Biaxial strain in the (001) plane as a control on the volume per atom of SnTe2 (Fd-3m)

This search looks for the biaxial strain in the (001) plane that brings the volume per atom of SnTe2 (Fd-3m) to 29.892 Å³ within 0.060 Å³. All runs use LDA in the unnamed plane-wave code. Only the settings -3, -1.5, 0, +1.5 and +3 % were available for the runs.

At 0 %, the first run yields 29.571 Å³. The value so far is too low. Since stretching a crystal usually gives it more volume, the next setting is +1.5 %, which gives 29.880 Å³. This is within the tolerance, and the search ends after two runs.